**Screening crystals of three elements by bulk modulus**

The question here is which of 11 crystals of three elements has a bulk modulus of 70 GPa, within 7 GPa. We calculate the bulk modulus one candidate at a time, with PBE in the unnamed code.

Earlier calculations give the volume per atom of all candidates, collected in the following table.

| candidate | structure | volume per atom (Å³) |
|---|---|---|
| CuAuSn2 | P-3m1 | 21.47 |
| Sc3AlN4 | R-3m | 10.73 |
| AuPS4 | I-4 | 23.98 |
| Ga3AlN4 | Pm | 11.48 |
| Hf3Ti2N5 | C2/m | 11.00 |
| ScBS3 | R-3c | 19.46 |
| Na3CuI4 | P-43m | 40.57 |
| Co3NiSi8 | Pm-3m | 12.91 |
| Sc4AlN5 | R-3m | 10.88 |
| ZnHg2S3 | Imm2 | 24.39 |
| Al2Cu2Pt | C2/m | 13.69 |

Among crystals of three elements, a larger volume per atom has mostly gone with a lower bulk modulus in earlier results, and the search uses this to choose candidates.

For Sc4AlN5, the first candidate, we get 206 GPa.

We need to come down, so we try AuPS4, whose volume per atom of 23.98 Å³ is larger. The calculation gives 23 GPa.

From the last two results, a linear estimate gives a volume per atom of about 20.62 Å³. CuAuSn2, at 21.47 Å³, is the closest remaining candidate, and the calculation gives 76 GPa.

The result lies within the tolerance, which makes this crystal the answer.